The question for HfTeSe (single layer) is at which share of Hf replaced by Zr its lattice parameter a reaches 3.8613 Å, within 0.0008 Å. We are answering it with PBE calculations in GPAW 26.7.0. Only 0, 25, 50, 75 and 100 % are open to us as settings for the runs.

We started at 25 % and got 3.8634 Å. Since the value is too high and one run can't show the direction, we checked 50 % as well, which gives 3.8660 Å. A linear estimate from the last two runs points to about 5 %. The nearest available setting is 0 %, and it gives 3.8595 Å. The search ends without a match. The target of 3.8613 Å falls between the results for 0 % and 25 %, two neighbouring settings, yet both miss the tolerance. 0 % comes closest at 3.8595 Å, and interpolating linearly puts the target at roughly 12 %.